### Screening crystals of space group Amm2 by volume per atom

Among 10 crystals of space group Amm2, we seek one whose volume per atom is 10.5 Å³, to within 0.6 Å³. Runs in UPET with PET-OMAD-S+D3(BJ) give the volume per atom candidate by candidate. The table gives the known mean atomic mass of each candidate.

| candidate | mean atomic mass (u) |
|---|---|
| Mg3CdS4 | 39 |
| BaSrTi2O6 | 42 |
| ZrSnPb2O6 | 72 |
| ZrHf2GeO8 | 54 |
| Al4As3P | 45 |
| Mg3CdSe4 | 63 |
| YSc2Al3N6 | 29 |
| Mg3CdO4 | 31 |
| Ga4In4As3P5 | 70 |
| Mg3CdTe4 | 87 |

Earlier results on crystals of space group Amm2 guide the selection. Where the mean atomic mass is higher, the volume per atom is mostly larger as well.

The search begins with Ga4In4As3P5, whose volume per atom is 22.9 Å³.

The result exceeds the target. We move to a lower mean atomic mass and pick Mg3CdS4 (39 u), which gives 23.3 Å³.

The result for Mg3CdS4 breaks the expected trend and moves away from the target, so more than the mean atomic mass counts. Since the value is too high, we choose YSc2Al3N6, whose mean atomic mass is lower at 29 u. Its result is 10.3 Å³.

That is within the tolerance, so this crystal is the one sought. The search stops here.